A target volume per atom among crystals of space group P4/mmm that contain oxygen

The task is to find which of 10 crystals of space group P4/mmm that contain oxygen has a volume per atom of 11.9 Å³, give or take 0.1 Å³. Each candidate is calculated in turn with MACE-MPA-0, using MACE. The mean atomic mass needs no new calculation, since it is known for every candidate. Here it is.

```
candidate   mean atomic mass (u)
HfSiGe2O6                  44.78
BaFeSn2O6                  52.66
La2AlFeO6                  45.66
LuSc2AlO6                  38.79
CsYHf2O6                   67.48
HfRu2PbO6                  68.38
BaMgSn2O6                  49.50
Sr3Ti2NbO9                 39.70
NaLaRu2O6                  46.00
NaLaTi2O6                  35.36
```

Among crystals of space group P4/mmm that contain oxygen, a higher mean atomic mass has mostly gone together with a larger volume per atom in earlier results, and the search makes use of this.

First in line is BaFeSn2O6, with a result of 13.8 Å³. The result is above the target. Turning to a crystal with a lower mean atomic mass, we pick LuSc2AlO6 (38.79 u) and get 12.1 Å³. A straight line through the last two results puts the target at a mean atomic mass of about 37.16 u. Of the candidates left, NaLaTi2O6 comes nearest (35.36 u), and it gives 12.0 Å³. The value now falls within the accepted range around the target, so this is the crystal the search was after.